Runs with PET-OMAD-S in UPET are to find the strain along [0001] under uniaxial stress at which the mean nearest-neighbour distance of MoP (WC type) is 2.4420 Å, within 0.0006 Å. Choice of setting is restricted to -0.8, 0, +0.8 and +1.6 %.

Beginning at 0 %: 2.4385 Å. The value is too low. Since stretching a crystal usually moves its atoms apart, the next setting is +1.6 %, which gives 2.4462 Å. A straight line through the last two results points to about +0.73 %. +0.8 % is the nearest setting and gives 2.4422 Å. This lies within tolerance. No further runs are needed.